# Protocol: finding a chosen density within a set of crystals that contain iron

Which of 14 crystals that contain iron has a density of 6.586 g/cm³, within 0.300 g/cm³? The density is calculated for one candidate at a time with PBEsol in VASP.

The mean atomic mass of each candidate is already known and is listed below.

```
candidate    structure  mean atomic mass (u)
Mn3Fe3GeSn       P-6m2                  65.5
FePd3Pt4         P-4m2                 144.4
Be2Fe         P6_3/mmc                  24.6
Ti2FeSeS2           C2                  49.1
Fe5Cu3            R-3m                  58.7
MnFeNiPt          Cmmm                  91.1
FeCo              R-3m                  57.4
LaLuFe4          F-43m                  89.5
BaZrFe2O6           R3                  43.6
FePdAs2Se2        P2_1                  78.3
LiFeAsO4          Pnma                  28.8
FeP          NiAs type                  43.4
Fe2NiMo2Si4       P3m1                  52.7
CeFeCoGe2        I-4m2                  80.0
```

A guide for the search comes from earlier results for crystals that contain iron. Within this group, a higher mean atomic mass mostly goes with a higher density.

We start with LiFeAsO4. Its density comes out as 4.354 g/cm³. The value is too low, so the search turns to a higher mean atomic mass: Ti2FeSeS2, at 49.1 u, gives 5.530 g/cm³. From the last two points, a straight line suggests a mean atomic mass of about 67.3 u. Among those left, Mn3Fe3GeSn is closest at 65.5 u. Its result is 8.830 g/cm³. Assuming a linear relation through the last two results, the target corresponds to a mean atomic mass of about 54.3 u. The remaining candidate closest to this is Fe2NiMo2Si4, with a mean atomic mass of 52.7 u, and it yields 6.444 g/cm³. With this the search is complete. This crystal meets the target of 6.586 g/cm³ within the tolerance.